### Locating the pressure at which K (bcc) attains a target mean nearest-neighbour distance

This search seeks the pressure for which K (bcc) has a mean nearest-neighbour distance of 4.25 Å, with a tolerance of 0.03 Å. Each run is a PBEsol calculation performed in the unnamed plane-wave code. Within this study, a crystal can be evaluated at 0, 1, 2 and 3 GPa only.

The first run, at 0 GPa, gives 4.52 Å. So far the value is too high. It is known that pressure usually brings the atoms closer together. The search therefore moves to 2 GPa, and the result is 4.08 Å. According to a linear estimate based on the last two runs, the target should be met at about 1.2 GPa. At 1 GPa, the nearest setting that can be used, the result is 4.24 Å. With this result inside the tolerance, the search is complete after three runs.